Task: among 12 crystals of space group Cm that contain antimony, find one with a volume per atom of 32.019 Å³, within 0.600 Å³. The volume per atom is calculated one candidate at a time with PBE in VASP.

Candidates with their known mean atomic mass:

```
candidate       mean atomic mass (u)
Ga4Sb2AsP                         79
Ga2InSb3                         103
HfGeSn2Sb4                       122
AlIn4SbP4                         73
Ga8Sb3As5                         81
Al2In4Sb3P3                       81
Mn2CuAuSb2                       102
K8Ag2Au2Bi3Sb                    104
AlGa2In2Sb3As2                    91
AlGa4Sb4As                        87
Al2GaSb3                          81
AlGa4SbP4                         55
```

Among crystals of space group Cm that contain antimony, those with a higher mean atomic mass mostly have a larger volume per atom, according to earlier results. The choice follows that.

To begin, Ga8Sb3As5 was calculated. It gives 26.062 Å³. The last result is below the target, so the search moves to a higher mean atomic mass. Mn2CuAuSb2, with 102 u, gives 20.550 Å³. Against the tendency, Mn2CuAuSb2 landed further from the target. Clearly mean atomic mass alone does not decide. To bring the value up, the next candidate has a higher mean atomic mass: K8Ag2Au2Bi3Sb (104 u). It returns 36.306 Å³. The last result is above the target, so the search moves to a lower mean atomic mass. Ga2InSb3, with 103 u, gives 32.148 Å³. The search ends here, after four runs. This crystal is the one sought.